## Finding the thickness of a film with (110) faces that gives CsCl (CsCl type) a target electron affinity

The question is at which thickness of a film with (110) faces the electron affinity of CsCl (CsCl type) reaches 0.842 eV, within 0.005 eV. I answered it with HSE06@PBE calculations in GPAW. Before these calculations, the structures had been relaxed with a different method, PBEsol. The choice is limited to 5.8, 8.6, 11.5 and 14.4 Å, so any answer has to be one of those.

At 14.4 Å the result is 0.766 eV. The first run already used the setting at the end of the range, and the value came out too low. That leaves only the settings on one side to try, so the next run was 8.6 Å. It gave 0.839 eV. The result is within the tolerance around the target, which ends the search after two runs.